Which of 11 crystals that contain gallium has a minimum optical phonon frequency of 57 cm⁻¹, within 5 cm⁻¹? To answer this, the minimum optical phonon frequency was calculated one candidate at a time using PBE in the unnamed plane-wave code. The table below gives the mean nearest-neighbour distance for each candidate, taken from earlier calculations.

| candidate | mean nearest-neighbour distance (Å) |
|---|---|
| AlGa2P3 (Imm2) | 2.3824 |
| Ga4AsP3 (Amm2) | 2.3956 |
| GaIn2As2P (P3m1) | 2.5451 |
| GaIn2N3 (Imm2) | 2.0435 |
| Y2Sc3GaN6 (R3) | 2.0963 |
| AlGaO3 (R-3) | 1.8989 |
| Sc4AlGaN6 (C2) | 2.1640 |
| Ga5AsP4 (Imm2) | 2.3919 |
| TiAl2GaSb4 (P-4m2) | 2.7024 |
| YGa5Co (P4/mmm) | 2.6228 |
| ScAlGa2O6 (R3) | 1.9373 |

Since earlier results for crystals that contain gallium show that a larger mean nearest-neighbour distance generally comes with a lower minimum optical phonon frequency, this was used as a guide in the search. The first candidate is Ga5AsP4, whose minimum optical phonon frequency comes out as 73 cm⁻¹. This is too high, so the next candidate should have a larger mean nearest-neighbour distance: GaIn2As2P, with a mean nearest-neighbour distance of 2.5451 Å, which gives 30 cm⁻¹. The last two results give a straight line that reaches the target at a mean nearest-neighbour distance of roughly 2.4489 Å, and Ga4AsP3, whose mean nearest-neighbour distance of 2.3956 Å is nearest among those left, gives 69 cm⁻¹. Over three runs, no crystal with the desired properties turned up. According to the guiding rule and the values computed along the way, the mean nearest-neighbour distance of the wanted crystal ought to lie between 2.3956 Å and 2.5451 Å, but none of the remaining candidates does. The nearest value we reached was Ga4AsP3's, at 69 cm⁻¹.